Target: a bulk modulus of 46.3 GPa within 0.7 GPa. Candidates: 8 crystals of space group Pmm2 that contain antimony. Calculations: PET-MAD-S 1.6, UPET, one at a time.

For each candidate, the mean nearest-neighbour distance is already available from earlier calculations:

| candidate | mean nearest-neighbour distance (Å) |
|---|---|
| B4SbAsP2 | 2.03 |
| Al3InSb2P2 | 2.50 |
| AlGaBiSb | 2.70 |
| Ga4SbAsP2 | 2.43 |
| AlGa7Sb8 | 2.66 |
| GaIn3Sb2As2 | 2.62 |
| In4SbAsP2 | 2.62 |
| Al4SbAsP2 | 2.44 |

In earlier results for crystals of space group Pmm2 that contain antimony, the bulk modulus is mostly lower where the mean nearest-neighbour distance is larger. This is used to select among the candidates.

First, Al3InSb2P2. Result: 60.2 GPa. Too high, so a crystal with a larger mean nearest-neighbour distance is next: GaIn3Sb2As2, with mean nearest-neighbour distance 2.62 Å. It gives 49.8 GPa. Estimate (straight line, last two results): mean nearest-neighbour distance of 2.66 Å. Remaining candidate closest to it: AlGa7Sb8, 2.66 Å. Result: 49.0 GPa. Too high. Next candidate, larger in mean nearest-neighbour distance: AlGaBiSb (2.70 Å), with 46.6 GPa. This meets the target of 46.3 GPa, so the search ends with this crystal.